We seek the biaxial strain in the (100) plane at which B3PN2 (Imm2) has a mean nearest-neighbour distance of 1.630 Å (tolerance 0.003 Å). The mean nearest-neighbour distance is calculated with SOGGA11, using VASP. The available settings are 0, +1.2, +2.4 and +3.6 %. Runs cannot be performed anywhere else.

Starting at +3.6 %, the calculation gives 1.681 Å.

The value so far is too high. Since stretching a crystal usually moves its atoms apart, the next setting to try is +1.2 %, which gives 1.647 Å.

A straight line through the two latest results meets the target near 0.0 %, so the next run is at 0 %: 1.631 Å.

This is within the tolerance of the target, so the search ends here.